This search goes through 10 crystals of space group Cm for a band gap of 2.24 eV, within 0.08 eV. PW91 calculations in GPAW 26.7.0 treat one candidate at a time. The structures used here are PBE relaxations.

Known mean atomic mass of the candidates:

| candidate | mean atomic mass (u) |
|---|---|
| Ga2BSbAs2 | 70.3 |
| ZnCd3Te4 | 114.1 |
| LuGa3O6 | 48.0 |
| ScInO3 | 41.6 |
| In4Se2SI | 97.0 |
| AlGa2InP4 | 50.6 |
| AlGa2InSb4 | 96.0 |
| VGaSb4O10 | 48.0 |
| AlGa2InAs4 | 72.6 |
| GaInP2 | 61.6 |

The choice is guided by earlier results for crystals of space group Cm: where the mean atomic mass is higher, the band gap is mostly smaller. Ga2BSbAs2 comes first. Its band gap is 0.00 eV. Since the value is too low, ScInO3 is tried next for its lower mean atomic mass of 41.6 u. It gives 2.26 eV. The result lies within the tolerance, so this is the crystal being sought.